I searched for the biaxial strain in the (001) plane that gave Sc2Al3Mo4C3 (Cmcm) a volume per atom of 14.22 Å³ within 0.02 Å³, calculating each setting with SevenNet-0 in SevenNet. Runs were possible at -1.6, -0.8, 0, +0.8 and +1.6 % and at no other settings.

The starting point was 0 %, and the run there gave 14.39 Å³. With the result too high, I used the fact that stretching a crystal usually gives it more volume to pick the side of the next step. -1.6 % gave 14.21 Å³. Since that was close enough to 14.22 Å³, no further runs were needed. If one interpolates between the runs, 14.22 Å³ exactly would fall at about -1.511 %.